## Finding a crystal with a chosen formation energy among crystals of 5 elements

Which of these 9 crystals of 5 elements has a formation energy of −0.91 eV/atom, within 0.08 eV/atom? I calculate the formation energy one candidate at a time, with PBE in VASP 6.6.1. I start from the mean nearest-neighbour distances calculated earlier for each candidate.

```
candidate             mean nearest-neighbour distance (Å)
K2CdPbSbP (Pm)                                       2.96
YSc2AlIn2N6 (C2)                                     2.19
Y4NbBi2SbSe14 (C2/m)                                 2.75
BaSrZrRuO6 (Cm)                                      2.17
BaSr2TiSn2O9 (P-3m1)                                 2.18
Ca3Zn6BiAs3P2 (P31m)                                 2.60
SrCaTiNbO6 (F-43m)                                   2.15
CsRbCa2Y2Te6 (Amm2)                                  3.15
BaSrHfRuO6 (F-43m)                                   2.19
```

Among crystals of 5 elements, a larger mean nearest-neighbour distance has mostly gone with a higher formation energy in earlier results. This guides my choice. I begin with BaSrHfRuO6 and get a formation energy of −2.60 eV/atom. That is below the target. Next is K2CdPbSbP, with a larger mean nearest-neighbour distance of 2.96 Å. Result: −0.27 eV/atom. A linear estimate gives a mean nearest-neighbour distance of about 2.75 Å. Among the remaining candidates, Y4NbBi2SbSe14 is closest with 2.75 Å. It gives −0.88 eV/atom. This crystal fits, which ends the search.